At which pressure does the change in volume per atom of CaC2 (I4/mmm) reach -18.4 %, within 0.7 %? RPBE calculations in GPAW answer this. Calculations are available only at 5, 10, 15 and 20 GPa.

The search begins at 10 GPa with a result of -14.1 %.

Since the result exceeds the target and a single run cannot show the direction, 15 GPa is tried next. The result is -18.5 %.

The result lies within the tolerance, and the search stops here.